## Density across crystals that contain nitrogen: search for a target value

Goal: among 11 crystals that contain nitrogen, find one with a density of 4.258 g/cm³ within 0.200 g/cm³. Each candidate is calculated in turn with r2SCAN using the unnamed code.

For guidance, the known mean atomic mass of each candidate appears in the following table.

| candidate | mean atomic mass (u) |
|---|---|
| B4PN3 (P3m1) | 14.5 |
| Nb2VCN2 (Amm2) | 46.1 |
| Zn2GaPN4 (I-4) | 35.9 |
| Nb5MoN6 (P-31m) | 53.7 |
| Si3Ge3N8 (Cc) | 29.6 |
| Zr2N (Pnnm) | 65.5 |
| YN (rock salt) | 51.5 |
| Si6GeSn5N16 (P1) | 37.8 |
| ZrTiN2 (R-3m) | 41.8 |
| Al4PN3 (P3m1) | 22.6 |
| Si2GeSn3N8 (Cm) | 42.6 |

The choice is guided by earlier results for crystals that contain nitrogen: where the mean atomic mass is higher, the density is mostly higher too.

A first calculation, for Zr2N, returns 6.739 g/cm³.

Above target, so the search moves to a lower mean atomic mass: Si2GeSn3N8 at 42.6 u gives 6.447 g/cm³.

With the value too high, Al4PN3 is tried next for its lower mean atomic mass of 22.6 u. Result: 3.011 g/cm³.

Drawing a straight line through the last two points suggests a mean atomic mass of roughly 29.9 u, so Si3Ge3N8 (29.6 u) is next. It gives 4.309 g/cm³.

That matches the target of 4.258 g/cm³, so this is the crystal the search was looking for. Total: four runs.